This experiment determines, with PBE in VASP 6.6.1, the pressure at which Sr2NiIrO6 (I4/m) has a mean nearest-neighbour distance within 0.0020 Å of 2.0568 Å. The protocol allows calculations at 0, 4, 8 and 12 GPa and at no intermediate or further settings.

First setting: 0 GPa. Result: 2.0943 Å.

At this stage the result is too high, and pressure usually brings the atoms closer together. Setting 8 GPa is therefore run next. It gives 2.0673 Å.

Drawing a straight line through the two latest results puts the target near 11.1 GPa, so the next run is at 12 GPa. It gives 2.0558 Å.

This is within the tolerance, and the search ends.